Target volume per atom of SnSb (rock salt) and the corresponding biaxial strain in the (001) plane

The aim is to establish, by PBEsol calculations in GPAW 26.7.0, the biaxial strain in the (001) plane at which the volume per atom of SnSb (rock salt) equals 29.49 Å³ to within 0.07 Å³. The settings that can be calculated are 0, +1, +2 and +3 %. Values in between cannot be run.

Starting at 0 %, the value obtained is 28.05 Å³. Because stretching a crystal usually gives it more volume, a value that is too low points towards +2 %. That setting is run next and yields 29.05 Å³.

Drawing a straight line through the two most recent results puts the target near +2.9 %. At +3 %, the closest available setting, the result is 29.53 Å³. The value falls within tolerance, which concludes the search after three runs.